A search by density among crystals that contain lutetium

Search among 12 crystals that contain lutetium for a density of 5.0 g/cm³, within 0.3 g/cm³. Each density is calculated separately, with optB88-vdW in CP2K 2026.2. The table gives the mean atomic mass, known for all candidates.

| candidate | structure | mean atomic mass (u) |
|---|---|---|
| LaLuNb2S8 | I-4 | 63.01 |
| LuH2 | fluorite | 59.00 |
| LuF3 | ReO3 type | 57.99 |
| LuYF6 | Fm-3m | 47.23 |
| LuTaO4 | P-4m2 | 69.99 |
| LuPd2Sn | Heusler | 126.63 |
| Lu2YN3 | Immm | 80.14 |
| RbLuO2 | R-3m | 73.11 |
| LuRu | CsCl type | 138.02 |
| LuTlSe2 | R-3m | 134.32 |
| CsLuS2 | R-3m | 93.00 |
| Lu2S3 | R-3c | 89.22 |

The choice rests on earlier results for crystals that contain lutetium. In these, the mean atomic mass and the density mostly rise together.

The search begins with Lu2YN3, whose density is 9.6 g/cm³. The result is above the target. So the next pick is LuYF6, with a lower mean atomic mass of 47.23 u. It gives 3.9 g/cm³. Linear estimate from the last two results: a mean atomic mass of about 53.58 u. The nearest remaining candidate is LuF3 (57.99 u). Result: 4.9 g/cm³. The result is within the tolerance. The search ends with this crystal.